### The surface energy of films with (001) faces that contain copper and the closest match to a target

Of 11 films with (001) faces that contain copper, one is sought whose surface energy comes to 1.796 J/m², within 0.010 J/m². Each candidate is calculated in turn with MEAM in LAMMPS 22 Jul 2025.

The mean nearest-neighbour distance of each candidate is known from earlier calculations and is listed below.

| candidate | crystal structure | film | mean nearest-neighbour distance (Å) |
|---|---|---|---|
| CoCu5(001) | P2/m | 18.5 Å | 2.527 |
| CoCu3(001) | Cmcm | 3.5 Å | 2.430 |
| NiCu2(001) | I4/mmm | 10.6 Å | 2.507 |
| Co2Cu(001) | C2/m | 11.3 Å | 2.468 |
| Cu(001) | fcc | 10.7 Å | 2.526 |
| Cu4Pt(001) | Immm | 6.5 Å | 2.501 |
| Cu2Pt(001) | Immm | 11.9 Å | 2.548 |
| NiCu(001) | C2/m | 3.8 Å | 2.454 |
| Ni2Cu3(001) | C2/m | 4.0 Å | 2.406 |
| NiCu4(001) | C2/m | 10.9 Å | 2.496 |
| Co3Cu2(001) | Immm | 6.3 Å | 2.458 |

The search is guided by a trend seen in earlier results for films with (001) faces that contain copper: where the mean nearest-neighbour distance is larger, the surface energy is mostly lower.

The calculation for CoCu3(001) comes first and yields 1.459 J/m².

Too low, so the search moves to a smaller mean nearest-neighbour distance. The choice is Ni2Cu3(001), with 2.406 Å, which gives 1.798 J/m².

This crystal meets the target of 1.796 J/m² within the tolerance and is the one that was looked for.